## Finding the pressure that gives ZnO (wurtzite) a chosen mean nearest-neighbour distance

We want to find the pressure at which ZnO (wurtzite) has a mean nearest-neighbour distance of 1.9518 Å, with a tolerance of 0.0010 Å. To do this, we run PET-MAD-S 1.6+D3(BJ) calculations in UPET at several settings. The available settings are 0, 2.5, 5 and 7.5 GPa. Any answer therefore has to be one of these values.

To start, we try 0 GPa, which gives 1.9627 Å.

The result so far is too high. Since pressure usually brings the atoms closer together, the next setting should lie on the side that corrects this, so we ran 2.5 GPa, which gave 1.9523 Å. The value is within the tolerance, which completes the search after two runs.